**Pressure needed for a chosen lattice parameter a in NaAu2 (cubic Laves)**

We looked for the pressure at which the lattice parameter a of NaAu2 (cubic Laves) comes to 7.6623 Å, allowing a tolerance of 0.0100 Å. Each run used PET-MAD-S 1.6 in UPET 0.3.1. Calculations are available only at the following settings: 0, 2.5, 5, 7.5 and 10 GPa.

The search begins at 0 GPa, which gives 7.8678 Å.

The value so far is too high. Since pressure usually shortens the lattice parameters, the next setting to try is 5 GPa, which gives 7.7179 Å.

From the last two runs, a linear estimate places the target at about 6.9 GPa. At 7.5 GPa, the closest available setting, the result is 7.6575 Å.

The search is finished: the result lies within the tolerance, reached in three runs.